**Reaching a chosen in-plane stress in Li2Pd7Pt7 (Cm) by adjusting the biaxial strain in the (010) plane**

For Li2Pd7Pt7 (Cm), the biaxial strain in the (010) plane giving an in-plane stress of -4.8 GPa within 0.5 GPa is sought through PBE calculations in VASP. Within this study, simulations are restricted to -1.6, -0.8, +0.8 and +1.6 %.

The first run, at +0.8 %, gives 2.4 GPa. Because more stretching needs more tensile stress, a result that is too high points to -0.8 % as the next setting. This run gives -2.4 GPa. The linear estimate from the last two runs is about -1.60 %. At -1.6 %, nearest to it, the result is -4.8 GPa. This value is within the tolerance, and the search stops here after three runs.